Finding the share of Ge replaced by Si that gives Ge3N4 (I-43d) a chosen Poisson's ratio

The aim is to set the share of Ge replaced by Si so that Ge3N4 (I-43d) reaches a Poisson's ratio of 0.2523, to within 0.0010. Calculations with r2SCAN in the unnamed code are used for this. Bear in mind that the runs are limited to 0, 16.7, 50, 83.3 and 100 %.

To begin, we take 16.7 %. This yields 0.2697.

The result lies above the target, and one run gives no direction. So we also run at 50 %, which gives 0.2633.

That step went the right way but not far enough. We go further, to 83.3 %. This gives 0.2552.

On a straight line through the last two results, the target lies at about 95 %. At 100 %, the nearest available setting, we get 0.2499.

Settings 83.3 % and 100 % sit next to each other. Their results lie either side of 0.2523. Neither falls within the tolerance. The best available is 100 %, at 0.2499. Drawing a line between the two results gives about 92 %.